Target Drude plasma energy of HfB2 (P6/mmm) by varying the pressure

Using VASP and PBE, we sought the pressure at which the Drude plasma energy of HfB2 (P6/mmm) comes to 4.750 eV, with a tolerance of 0.005 eV. We can run at 0, 2.5, 5, 7.5 and 10 GPa and at no other setting.

The run at 0 GPa comes first and gives 4.718 eV.

With the first run at an extreme setting and its value too low, the search can only continue to one side. 2.5 GPa gives 4.750 eV.

That is within tolerance, so no further run is needed. The search took two runs.